Among 12 crystals that contain oxygen, one with a transverse speed of sound of 2.01 km/s is sought. The tolerance is 0.09 km/s. Calculations run one by one with MACE and MACE-MPA-0. The volume per atom of every candidate is known from earlier calculations. It is listed below.

```
candidate,structure,volume per atom (Å³)
BeCuO2,I-42d,8.99
AlInCd2O5,P6_3/mmc,13.63
CdSiGeSnO7,P1,12.89
Ti2GeSnO8,Immm,10.93
CdAs2O6,P-31m,11.69
ScAlGa2O6,R3,10.12
InPbO2,P4/mmm,17.00
Li2PbO2,C2/c,15.07
Sc2CdSnO6,P-6m2,13.65
Zr3Nb2O10,C2/m,11.08
Li2PtOsO6,R-3,10.28
La3MgO,Pm-3m,26.50
```

For crystals that contain oxygen, the volume per atom and the transverse speed of sound tend to move in opposite directions. A larger volume per atom usually means a lower transverse speed of sound. The search uses this pattern.

Candidate one is InPbO2. The calculated value is 1.86 km/s.

The value is too low. The search moves to a smaller volume per atom. For Li2PbO2, with 15.07 Å³, the result is 1.50 km/s.

The result for Li2PbO2 moved away from the target. This runs against the rule of thumb. So the volume per atom is not all that counts. The search goes on. A result that is too low calls for a smaller volume per atom. The candidate CdSiGeSnO7 has 12.89 Å³. It yields 3.20 km/s.

If the last two results are joined by a straight line, the target corresponds to a volume per atom of roughly 14.42 Å³. Among those not yet calculated, Sc2CdSnO6 (13.65 Å³) is nearest, and the result is 1.99 km/s.

This crystal meets the target of 2.01 km/s. The search ends here.